Question: what pressure gives WMo7N8 (Cm) a density of 10.05 g/cm³, within 0.01 g/cm³? The runs below use revPBE as implemented in SIESTA 5.4.2. Runs are available at 0, 3, 6 and 9 GPa and at no other settings.

The first run, at 0 GPa, gives 9.78 g/cm³. So far the result is too low. Because pressure raises the density, the next run used 6 GPa. It gives 9.96 g/cm³. From a straight line through the last two points, the target lies at roughly 9.0 GPa. I use 9 GPa and get 10.05 g/cm³. The value is close enough to 10.05 g/cm³, so I end the search after three runs.